Search of crystals that contain magnesium for a given effective electron mass

The 10 crystals that contain magnesium are searched for an effective electron mass of 0.31 mₑ, within 0.01 mₑ, by calculating one candidate at a time with PBE in Quantum ESPRESSO 7.5. Before these calculations, each structure was relaxed with PBEsol.

The band gap of each candidate is known from earlier calculations:

```
candidate,band gap (eV)
MgZn3Hg2Se6 (Cc),0.6
MgSiN2 (I-42d),3.5
Mg2ZrHfO6 (Fm-3m),0.8
Mg3CdO4 (Amm2),1.8
Mg3ZnSi4O12 (C2),4.3
Mg4SiPbO8 (F-43m),1.8
Mg2AsI (R3m),0.8
MgRh2O4 (spinel),1.2
MgAl2O4 (spinel),5.4
MgZn2CdO4 (Amm2),0.8
```

Among crystals that contain magnesium, those with a larger band gap have mostly had a larger effective electron mass in earlier results, and the choice of candidates follows this. First candidate: Mg3ZnSi4O12, giving 0.45 mₑ. Too high, hence a smaller band gap. MgSiN2, at 3.5 eV, gives 0.43 mₑ. To bring the value down, Mg3CdO4 with a smaller band gap (1.8 eV) is calculated next: 0.32 mₑ. The value falls inside the tolerance, so the search stops with this crystal.